# Finding the right biaxial strain in the (111) plane for a chosen volume per atom in TiRuTe (half-Heusler)

The goal is a volume per atom of 19.54 Å³ for TiRuTe (half-Heusler), give or take 0.04 Å³. The question is what biaxial strain in the (111) plane gets there. We use rSCAN calculations in VASP to find out. Runs were possible at a fixed set of settings only. These were 0, +1.5, +3 and +4.5 %.

We start at +4.5 %. The result is 19.83 Å³. The search tries +3 % next and gets 19.53 Å³. The reason for this choice is simple. The value was too high, and stretching a crystal usually gives it more volume. The target is reached, and the search ends after two runs. To hit 19.54 Å³ exactly, the setting would be roughly +3.05 %, judging by interpolation between the runs.